The aim is to find, among 11 crystals that contain zinc, a crystal whose formation energy is -1.979 eV/atom to within 0.080 eV/atom. Each candidate is calculated in turn with PBEsol using VASP 6.6.1. From earlier calculations, the mean nearest-neighbour distance of each candidate is already known:

```
candidate           mean nearest-neighbour distance (Å)
ZnGa2CdCu2S6 (P1)                                  2.29
ZnFe2O4 (spinel)                                   1.97
Zn3PbTe2Se2 (Cm)                                   2.56
Mg3ZnBe2Cd2S8 (P2)                                 2.29
ZnSiO3 (R-3)                                       1.82
MgZn2CdTe4 (Cm)                                    2.68
Zn3Ag3GeSn (Pm)                                    2.72
Y3Zn2Au (P4/mmm)                                   3.04
Zn2Ge2C3 (R3m)                                     1.98
MgZn3O4 (Pm-3m)                                    2.13
Zn3CdSe4 (P-43m)                                   2.47
```

For crystals that contain zinc, earlier results show that the formation energy is mostly higher where the mean nearest-neighbour distance is larger, so the search follows that trend.

Zn2Ge2C3 was calculated first and gives a formation energy of 0.747 eV/atom. Being too high, this calls for a candidate with a mean nearest-neighbour distance that is smaller. ZnSiO3, at 1.82 Å, gives -2.280 eV/atom. A straight line through the last two results puts the target at a mean nearest-neighbour distance of about 1.84 Å. Of the remaining candidates, ZnFe2O4 comes closest at 1.97 Å, and it gives -1.267 eV/atom. Unfortunately this one ends without a hit. Every result so far, read together with the rule that steered the search, points to a mean nearest-neighbour distance between 1.82 Å and 1.97 Å, and none of the candidates we haven't tried yet lies in that range. For the record, ZnSiO3 came closest to -1.979 eV/atom with -2.280 eV/atom.